Among 11 sheets that contain silicon, the aim is an electron affinity of 4.000 eV within 0.090 eV. Candidates are calculated one after another with PBE in VASP 6.6.1. The table below lists the mean nearest-neighbour distance of each candidate, taken from earlier calculations.

```
candidate     mean nearest-neighbour distance (Å)
Si5C3                                      1.8615
SiC                                        1.7876
SiGeSn2Se2S6                               2.4420
SiGeSn2Se6S2                               2.5134
Si5GeP6                                    2.2856
SiP                                        2.2778
Zn3SiGe2Cl18                               2.3250
Si3C5                                      1.5917
SiGeSn2S8                                  2.4135
ZnSiCl6                                    2.2691
CrSiTe3                                    2.5411
```

In earlier results for sheets that contain silicon, those with a larger mean nearest-neighbour distance were mostly the ones with a larger electron affinity. This is used to pick the next candidate.

The search begins with Si5C3, which gives 3.566 eV. With the value below the target, ZnSiCl6 is tried next for its larger mean nearest-neighbour distance of 2.2691 Å. The result is 3.778 eV. For Zn3SiGe2Cl18, chosen for its larger mean nearest-neighbour distance of 2.3250 Å after a result that was too low, the calculation gives 5.189 eV. Since the result is too high, the next candidate has a smaller mean nearest-neighbour distance. SiP, with 2.2778 Å, gives 3.926 eV. That is close enough to 4.000 eV, so the search stops after four runs.